The volume per atom of SiC (P6_3mc) should come to 11.95 Å³, within 0.08 Å³. Calculations in the unnamed code with r2SCAN show at which share of Si replaced by Ge this happens. Runs are possible only at 0, 25, 50, 75 and 100 %.

A run at 50 % opens the search with 11.10 Å³. The value is too low. To learn which way it moves, we run at 100 % as well and obtain 11.90 Å³. This meets the target of 11.95 Å³ within the tolerance, and the search stops.